# Finding the strain along [11-20] under uniaxial stress that gives WMo2S6 (P3m1) a chosen minimum direct gap

Which strain along [11-20] under uniaxial stress gives WMo2S6 (P3m1) a minimum direct gap of 1.53 eV, within 0.01 eV? To find out, we calculate the minimum direct gap with PBEsol in CP2K at several settings. Before these calculations, the structures were relaxed with a different method, PBE+D3(BJ). We can carry out runs at -2, -1, 0, +1 and +2 % and at no other settings.

Starting at -2 %, we find 1.68 eV.

Starting at an end of the range gave a value that was too high. That leaves a single direction to search in, and the next choice is 0 %. It yields 1.58 eV.

A linear estimate from the last two runs puts the target near +1.0 %. The nearest setting we can use is +1 %, and it gives 1.54 eV.

That is close enough to the target of 1.53 eV, so we stop.